The task is to find which of 9 crystals that contain germanium has an effective electron mass of 0.420 mₑ, within 0.008 mₑ. The effective electron mass is calculated with PBEsol in the unnamed plane-wave code, one candidate at a time. For each candidate, the minimum direct gap is already known from previous calculations, and the table below gathers them.

```
candidate   structure  minimum direct gap (eV)
Ge2PbTe2Se         P1                     0.58
ZrSiGe2O6        Pmm2                     2.25
Zn2GeO3          Imm2                     0.89
Ca2GeO4        P6_3mc                     2.90
Na4GeO4           P-1                     2.98
HfGeO4           C2/m                     3.73
Ge2As2O        Cmc2_1                     0.79
Ca4GeN4        P2_1/c                     1.47
Si3GeP4SeO         P1                     1.09
```

Earlier results for crystals that contain germanium show that those with a larger minimum direct gap mostly have a larger effective electron mass. This guides the choice of the next candidate.

Starting with Ca4GeN4, we find an effective electron mass of 0.345 mₑ. The value falls short, so we pick ZrSiGe2O6, whose minimum direct gap is larger at 2.25 eV. It yields 0.376 mₑ. The two latest results, taken on a straight line, point to a minimum direct gap of roughly 3.36 eV. We choose HfGeO4, whose minimum direct gap of 3.73 eV is the nearest remaining, and obtain 0.483 mₑ. By a linear estimate the target should lie at a minimum direct gap of about 2.86 eV. No remaining candidate is closer than Ca2GeO4, at 2.90 eV, and its result is 0.418 mₑ. The result meets the target of 0.420 mₑ within the tolerance, and this crystal is the one sought.